Finding the biaxial strain in the (001) plane that gives VPd3 (I4/mmm) a target Fermi velocity

For VPd3 (I4/mmm), the biaxial strain in the (001) plane is varied until the Fermi velocity reaches 2.777 ×10⁵ m/s within 0.020 ×10⁵ m/s. Each run is a PBEsol calculation in GPAW. No values are stored for settings other than -2.4, -1.2, 0, +1.2 and +2.4 %.

At +1.2 %, the starting run gives 2.844 ×10⁵ m/s. One run cannot show the direction, and this one came out too high. The next run, at +2.4 %, gives 2.790 ×10⁵ m/s. This is within the tolerance, so the search ends here.